Crystals that contain scandium: search for a prescribed minimum direct gap

Calculations with optB88-vdW in CP2K are carried out on 9 crystals that contain scandium, one at a time, to find one with a minimum direct gap of 3.58 eV, within 0.10 eV. Prior to these calculations, all structures were relaxed with r2SCAN. Each candidate is listed below together with its mean atomic mass, which is already known.

```
candidate           mean atomic mass (u)
Sc3AlN4 (P2_1/m)                   27.23
Sc4InN5 (I4/m)                     36.47
KScHf2O6 (Amm2)                    53.70
ScGaIn4N6 (Cm)                     54.83
La2ScAlO6 (P4/mmm)                 44.58
Sc5InN6 (C2/m)                     35.30
Lu2YScO6 (R3)                      57.98
Sc2GaN3 (I4/mmm)                   33.61
YScInN3 (Imm2)                     48.45
```

Among crystals that contain scandium, a higher mean atomic mass has mostly been found together with a larger minimum direct gap in earlier results, and the search is directed accordingly.

1. The first calculation is carried out for Sc4InN5 and yields a minimum direct gap of 1.49 eV.
2. The value lies below the target. The search therefore moves to KScHf2O6, whose mean atomic mass of 53.70 u is higher, and obtains 3.60 eV.

With this result the search is complete after two runs. The crystal matches 3.58 eV within the tolerance.